**Search among crystals that contain arsenic for a wanted maximum zone-centre phonon frequency without LO shift**

The question was which of 11 crystals that contain arsenic would give a maximum zone-centre phonon frequency without LO shift of 671 cm⁻¹, with a tolerance of 10 cm⁻¹. Candidates were calculated one after the other with PET-OMAD-S in UPET. For each candidate, the mean nearest-neighbour distance was available from previous calculations. These values are listed here.

| candidate | mean nearest-neighbour distance (Å) |
|---|---|
| LiMgAs (Pnma) | 2.64 |
| Al2In6AsP7 (P3m1) | 2.48 |
| Li2Ga2InAs (P3m1) | 2.70 |
| Ga7SbAs5P (R3m) | 2.44 |
| BaSrAsI (R3m) | 3.22 |
| GaB4As5 (Cm) | 2.10 |
| K3As (P6_3/mmc) | 3.34 |
| Ga5AsP4 (I-4m2) | 2.37 |
| Y3Sc2InAs6 (P3m1) | 2.79 |
| Mo2AsP (P-6m2) | 2.46 |
| Cu2As (P4/nmm) | 2.45 |

Earlier results for crystals that contain arsenic showed that those with a larger mean nearest-neighbour distance mostly had a lower maximum zone-centre phonon frequency without LO shift, and this guided the choice of candidates.

First, Ga7SbAs5P was calculated, giving a maximum zone-centre phonon frequency without LO shift of 350 cm⁻¹. That was too low, so a crystal with a smaller mean nearest-neighbour distance came next: GaB4As5, whose mean nearest-neighbour distance was 2.10 Å. It gave 666 cm⁻¹. At 666 cm⁻¹, the result for GaB4As5 met the target of 671 cm⁻¹, and the search was complete after two runs.